Here the search runs over crystals, not settings: 11 crystals of space group C2/m that contain oxygen, each calculated in turn with PBEsol in Quantum ESPRESSO 7.5, until one has a volume per atom of 16.17 Å³ within 0.30 Å³.

This table lists the known mean atomic mass of each candidate.

| candidate | mean atomic mass (u) |
|---|---|
| Ba2LaSbO6 | 63.1 |
| Zr6Al2CO | 62.9 |
| ZrMo2O8 | 37.4 |
| Ba2CuAg3O4 | 72.6 |
| Ca2PtRhO6 | 47.4 |
| NbGaO4 | 37.8 |
| VO2 | 27.6 |
| NaFeO2 | 27.7 |
| Sc2Si2O7 | 23.5 |
| NaMnO2 | 27.5 |
| CsNa3O2 | 39.0 |

For crystals of space group C2/m that contain oxygen, earlier results suggest that the volume per atom is mostly larger when the mean atomic mass is higher. We let this guide the search. Candidate one is Ba2CuAg3O4, and its volume per atom is 17.63 Å³. This lies above the target. A crystal with a lower mean atomic mass comes next, namely Ba2LaSbO6 (63.1 u), and the result is 16.01 Å³. This crystal meets the target within the tolerance, and the search ends after two runs.